For Al4AsP3 (Cm), the strain along [010] under uniaxial stress is to be found at which the band gap comes to 0.95 eV, with a tolerance of 0.02 eV. The runs are done with PBEsol in SIESTA 5.4.2. All structures had been relaxed beforehand, with r2SCAN. No settings other than -3.6, -2.4, -1.2 and 0 % are accessible for the runs.

The first run is made at 0 %, and 1.32 eV is obtained. Too high a value was returned by the first run, made at an extreme setting. This left settings on a single side, of which -1.2 % was taken next. It gave 1.21 eV. The linear estimate from the last two runs is about -4.0 %. At -3.6 %, the closest setting available, 0.96 eV is obtained. The target of 0.95 eV is reached within the tolerance. No further settings were tried.